Calculations with LDA, run in VASP, can tell us at which biaxial strain in the (001) plane the volume per atom of Sr2TiMnO6 (Fm-3m) comes to 11.12 Å³, within a tolerance of 0.03 Å³. It helps to keep in mind that the calculations cover just -2.4, -1.2, 0, +1.2 and +2.4 %, and nothing beyond these settings.

A first calculation at 0 % yields 10.94 Å³.

With the current result too low, physics offers a clear hint: stretching a crystal usually gives it more volume. Following that hint, the search moves to +2.4 %, which gives 11.31 Å³.

The last two points, joined by a straight line, suggest about +1.2 %. So the next run is at +1.2 %, the nearest setting, with a result of 11.12 Å³.

The value now falls within the accepted range around the target, so the search is complete after three runs.